Calculations with PBEsol in Quantum ESPRESSO were used to find the thickness of a film with (110) faces giving ZnS (zinc blende) a minimum direct gap of 2.48 eV, within 0.03 eV. The set of settings was fixed in advance at 3.8, 7.6, 11.4 and 15.1 Å, so runs could be made at these values only.

At 11.4 Å, the first run gave 2.35 eV. Too low so far. One run alone could not show the direction, and a second was made at 7.6 Å, with 2.47 eV. With this the target was reached within the tolerance. The search took two runs in total.